Finding the biaxial strain in the (001) plane that gives K2MgH4 (I4/mmm) the wanted birefringence

This entry searches for the biaxial strain in the (001) plane at which the birefringence of K2MgH4 (I4/mmm) is -0.0277, allowing 0.0005. PBEsol calculations in VASP 6.6.1 supply the values. Runs are possible only at the following settings: -0.5, 0, +0.5 and +1 %.

The run at 0 % comes out at -0.0307. This is below the target. To see how the value responds, I run at +1 % as well and get -0.0377. A linear estimate from the last two points puts the target near −0.43 %. I run at −0.5 %, the closest setting, and get -0.0274. The result is within the tolerance, so no further runs are needed. The search took three runs in total.